Using VASP 6.6.1 with AM05, we search for the biaxial strain in the (001) plane at which TaRuWMo (F-43m) has a volume per atom of 15.90 Å³, to within 0.03 Å³. Runs can be done at 0, +1, +2 and +3 %, but not at any setting in between or beyond.

Our starting point is 0 %, which gives 15.36 Å³. The current result is too low. Given that stretching a crystal usually gives it more volume, the setting +1 % is the sensible next step, and it yields 15.54 Å³.

A linear estimate from the last two runs points to about +3.0 %. We use +3 %, the nearest setting we can run, and obtain 15.92 Å³. This result is close enough, so no further runs are needed.